# Locating a target effective electron mass among crystals that contain magnesium

Using r2SCAN in the unnamed code, candidates from 10 crystals that contain magnesium are calculated one after another to find an effective electron mass of 0.686 mₑ, within 0.010 mₑ. Earlier calculations give the minimum direct gap of each candidate, as listed below.

| candidate | minimum direct gap (eV) |
|---|---|
| MgHg4S5 (I-4m2) | 0.383 |
| Mg4Se3S5 (P1) | 0.763 |
| LiMg2InS4 (I-42m) | 3.286 |
| Mg2Zn3TeSe4 (R3m) | 1.126 |
| MgZn3Se4 (P3m1) | 2.051 |
| MgSnB2O6 (R-3) | 4.774 |
| MgZnCd2O4 (Amm2) | 0.846 |
| KMgBi (P4/nmm) | 0.967 |
| MgBeSi2As4 (I-4) | 1.476 |
| Mg3Zn2CdSe3S3 (P31m) | 2.374 |

For crystals that contain magnesium, earlier results point to a link: a larger minimum direct gap usually comes with a larger effective electron mass. The search uses this as a guide. Starting with LiMg2InS4, the calculation gives 0.338 mₑ. This is too low, so a crystal with a larger minimum direct gap is next: MgSnB2O6, with 4.774 eV. It gives 0.684 mₑ. This crystal is the one the search was looking for, found after two runs.